# Adjusting the share of Mo replaced by Nb to obtain a given density of states near the Fermi level in MoS2 (P6_3/mmc)

This section describes how I searched for the share of Mo replaced by Nb at which the density of states near the Fermi level of MoS2 (P6_3/mmc) equals 0.73 states/eV per atom within 0.02 states/eV per atom, with calculations at the rVV10 level in VASP. Only 25, 50, 75 and 100 % can be used as settings.

The first run, at 75 %, gives 0.64 states/eV per atom.

The value is too low. Since one run alone does not indicate the direction, I tried 50 % next and obtained 0.56 states/eV per atom.

The change went the wrong way. Turning to the other side, at 100 %, gives 0.72 states/eV per atom.

This falls within the tolerance, which ends the search after three runs.

The following table gives the complete sequence of runs described above.

```
share replaced (%)  DOS within 0.4 eV of the Fermi level (states/eV per atom)
75                                                                       0.64
50                                                                       0.56
100                                                                      0.72
```